Goal: find the biaxial strain in the (001) plane at which NiW (P4/mmm) has an in-plane stress of −5.246 GPa, within 0.600 GPa. We use rSCAN calculations in VASP. The data set covers -1.6, -0.8, +0.8 and +1.6 % and no other settings.

Run 1 is at +1.6 %. The result is 6.374 GPa. The current value is too high. The next setting is +0.8 %, because more stretching needs more tensile stress. The result is 3.136 GPa. A linear estimate places the target at about −1.27 %. So the next run is at −1.6 %, which gives −5.482 GPa. That is within the tolerance. In total the search took three runs.